The task is to find the biaxial strain in its plane that gives Bi2TeSe2 (single layer) a film height of 7.378 Å within 0.020 Å. Each run is an LDA calculation in VASP. We can run the calculations at -2, -1, 0, +1 and +2 % and at no other setting.

The first run, at 0 %, gives 7.223 Å.

That is too low, and one run does not show which way to go, so the second run is at +2 %. It gives 7.061 Å.

Linearly, the last two runs point to about -1.9 %. The nearest setting is -2 %, and the calculation there gives 7.380 Å.

That result is within the tolerance of the target, which ends the search.